The search covers 14 crystals of space group Cmmm, with a transverse speed of sound of 4.008 km/s, within 0.090 km/s, as the aim. One candidate at a time is calculated with PBEsol in VASP. Earlier calculations give the mean nearest-neighbour distance of each candidate, as listed in the table below.

```
candidate    mean nearest-neighbour distance (Å)
In3Ni2Ag                                   2.644
Al4Ni3Pt                                   2.504
MgAl3                                      2.905
ZrTi2N                                     2.103
YNbO4                                      2.017
YSc2AlN4                                   2.196
AlW                                        2.685
YSc2GaN4                                   2.216
Al3PtRu2                                   2.565
YSc2InN4                                   2.299
Y3InN4                                     2.382
Rb2Ca2BrCl5                                2.860
AgMo                                       2.631
Al3Cu2Ir                                   2.554
```

In crystals of space group Cmmm, as earlier results show, the transverse speed of sound mostly falls as the mean nearest-neighbour distance rises, being lower where the mean nearest-neighbour distance is larger, and the choice follows this. The first candidate is YSc2InN4, with a transverse speed of sound of 4.503 km/s. Since the result is too high, Y3InN4 is taken next, with its larger mean nearest-neighbour distance of 2.382 Å. It gives 4.008 km/s. This crystal is therefore the one sought, found after two runs.